Finding a crystal with the right bulk modulus among crystals of space group P2_1/c

The question here is which of 16 crystals of space group P2_1/c has a bulk modulus of 123.14 GPa, within 9.00 GPa. We calculate the bulk modulus one candidate at a time with SevenNet-0 in SevenNet.

Earlier calculations give us the formation energy of every candidate, as listed here:

| candidate | formation energy (eV/atom) |
|---|---|
| Rb2SrSnBr6 | -1.721 |
| NbAlO4 | -2.600 |
| TaNbO4 | -2.555 |
| HfO2 | -3.594 |
| Na2CuSi2O6 | -2.156 |
| La2ScInO6 | -3.065 |
| NiPdGe2 | -0.349 |
| BiSbO4 | -1.327 |
| CaMgTe4 | -0.796 |
| TiNbO4 | -2.622 |
| Sr2HfNbO6 | -3.071 |
| MgCoTe4 | -0.348 |
| HfNbO4 | -2.964 |
| CdGeN2 | 0.069 |
| Mg3N2O8 | -1.256 |
| Rh2SiGe | -0.701 |

Earlier results give a useful rule for crystals of space group P2_1/c: where the formation energy is higher, the bulk modulus is mostly lower. We let this guide the choice.

We begin with TiNbO4. The calculation gives 249.83 GPa. The result exceeds the target, so a higher formation energy is needed. Rh2SiGe has -0.701 eV/atom and gives 132.14 GPa. This is the crystal we were looking for, so the search ends here.